The aim is to find the pressure that brings the mean nearest-neighbour distance of PbAs2O6 (P-31m) to 1.915 Å within 0.002 Å, using PBEsol calculations performed in Quantum ESPRESSO 7.5. The available runs are restricted to the settings 0, 2.5, 5, 7.5 and 10 GPa.

At 0 GPa, the first run yields 1.926 Å. It is known that pressure usually brings the atoms closer together. With the present value too high, the appropriate next setting is 2.5 GPa, and it gives 1.918 Å. The direction of the last step was correct, but the target was not reached. Continuing to 7.5 GPa gives 1.903 Å. Because the target falls between the results for 2.5 GPa and 7.5 GPa, the calculation is repeated at 5 GPa, between them, giving 1.910 Å. Neither 2.5 GPa nor 5 GPa, which are neighbours among the available settings, gives a result within the tolerance, although the target of 1.915 Å lies between them. The nearest is 2.5 GPa with 1.918 Å. Interpolating linearly, the target would be reached at about 3.4 GPa.